## Finding the biaxial strain in the (0001) plane that gives MgZnSn2O6 (R3) a chosen band gap

The question is at which biaxial strain in the (0001) plane the band gap of MgZnSn2O6 (R3) reaches 1.68 eV, within 0.02 eV. Calculations with PBEsol in Quantum ESPRESSO 7.5 answer it. The calculations cover only the settings -2.4, -1.2, 0, +1.2 and +2.4 %.

A first run is made at 0 %. The result is 1.95 eV. This is too high. One run does not show which way to go. So a second run is made at +2.4 %. It gives 1.68 eV. The result is close enough to the target. The search took two runs.